The goal here is to find the share of Cl replaced by Br at which TiCl2F2 (Cmmm) has a band gap of 1.16 eV, within 0.04 eV. We answer this with r2SCAN+D3(BJ)-ATM, using the unnamed code. Keep in mind that the settings are fixed in advance. Only 0, 33.3, 66.7, 83.3 and 100 % can be used.

We start at 66.7 %. This gives 0.96 eV.

We are below the target, but one run cannot tell us the direction. A second run at 0 % gives 1.52 eV.

If we draw a straight line through the last two results, it meets the target at roughly 43 %. We use the closest setting, 33.3 %, and obtain 1.18 eV.

That is close enough to 1.16 eV, and no further runs are needed.